**NbW2 (P-3m1): determination of the thickness of a film with (10-10) faces required for a specified mean nearest-neighbour distance**

The task is to find the thickness of a film with (10-10) faces at which the mean nearest-neighbour distance of NbW2 (P-3m1) reaches 2.482 Å, to within 0.009 Å. Calculations with PBEsol in GPAW are used to answer it. Calculations can only be run at the following settings: 3.9, 7.8, 11.7 and 15.6 Å.

At 7.8 Å the result is 2.589 Å.

Too high, and the direction is not yet known, so a second point was taken at 3.9 Å, giving 2.482 Å.

This is within tolerance of the target, so the search ends after two runs.